Which of 11 sulfur-doped crystals that contain phosphorus has a substitution energy of 0.8 eV, within 0.1 eV? To answer this, candidates are calculated one after another with r2SCAN in the unnamed plane-wave code.

Earlier calculations give the following values of distance to the site's neighbours for the candidates.

```
candidate   crystal structure                     defect  mean distance to neighbours (Å)
TaP                    I4_1md  S-doped, cell of 36 atoms                             2.53
Nb2AsP                   Imm2  S-doped, cell of 36 atoms                             2.57
In3AgP2Te2              P-4m2  S-doped, cell of 32 atoms                             2.67
Cd2Si2As3P                 C2  S-doped, cell of 32 atoms                             2.51
AlGa3P2N2                  Cm  S-doped, cell of 32 atoms                             2.39
In2AsP                  P-4m2  S-doped, cell of 32 atoms                             2.65
CdGeP2                  I-42d  S-doped, cell of 32 atoms                             2.54
BaCd2P2                 P-3m1  S-doped, cell of 30 atoms                             2.82
HgP4                   P2_1/c  S-doped, cell of 30 atoms                             2.20
Al3CuP2Se2              P-4m2  S-doped, cell of 32 atoms                             2.43
Al7As5P2                  R3m  S-doped, cell of 42 atoms                             2.45
```

For sulfur-doped crystals that contain phosphorus, earlier results show that a larger distance to the site's neighbours mostly goes with a lower substitution energy, and the choice of candidates followed this trend. S-doped In3AgP2Te2 is calculated first, with a result of 0.1 eV. The result is below the target, so we choose a crystal with a smaller distance to the site's neighbours, namely S-doped Al3CuP2Se2 (2.43 Å). It gives 0.6 eV. The last two results give a linear estimate of about 2.33 Å for the distance to the site's neighbours. Among the candidates left, S-doped AlGa3P2N2 is closest with 2.39 Å, and its result is 0.0 eV. The result for S-doped AlGa3P2N2 moved away from the target, against the rule of thumb, so the distance to the site's neighbours is not all that counts. The search continues. Since the value is too low, the next candidate is S-doped HgP4, with a smaller distance to the site's neighbours of 2.20 Å. Its result is 0.7 eV. This is within the tolerance, and the search ended after four runs with this crystal.